Finding a prescribed mean nearest-neighbour distance within crystals that contain aluminium

Among 10 crystals that contain aluminium, we seek one with a mean nearest-neighbour distance of 2.04 Å (within 0.03 Å). Candidates are calculated singly, with PBEsol in VASP, until one meets this. As a guide, the table below shows the mean atomic mass of each candidate, known beforehand.

| candidate | structure | mean atomic mass (u) |
|---|---|---|
| AlC2N | Pmm2 | 16 |
| Al6GaP7 | R3m | 32 |
| Al2In2Sb3P | Pmm2 | 85 |
| TiAlRu2 | Heusler | 69 |
| AlGa3Sb4 | Cm | 90 |
| Al2Ga2InN5 | R3m | 38 |
| ScAlBi2O6 | R-3 | 59 |
| Mg2AlAuTe4 | I-42m | 98 |
| YSc2Al3N6 | P2/m | 29 |
| Al6Sb5As | Cm | 70 |

Within crystals that contain aluminium, earlier calculations suggest that a higher mean atomic mass usually comes with a larger mean nearest-neighbour distance. That tendency guides which candidate is tried next.

The first candidate is Mg2AlAuTe4, whose mean nearest-neighbour distance comes out as 2.68 Å.

Since the value exceeds the target, the next candidate should have a lower mean atomic mass. This is Al2Ga2InN5, at 38 u, which yields 1.93 Å.

The result is below the target. We therefore move to a higher mean atomic mass and take ScAlBi2O6 (59 u), which gives 2.03 Å.

This crystal is therefore the one we were looking for, and no further candidates need checking.